To find the pressure giving TaSbO5 (Cmcm) a minimum direct gap of 1.367 eV (tolerance 0.060 eV), a series of PBE calculations was run in VASP. Runs are limited to 0, 1.5, 3, 4.5 and 6 GPa.

Run 1 at 0 GPa gives 0.817 eV.

Run 1 was made at an extreme setting. Its result falls short of the target, which leaves the settings on one side as the only candidates. 3 GPa follows and yields 1.329 eV.

This is within the tolerance, and the search ends.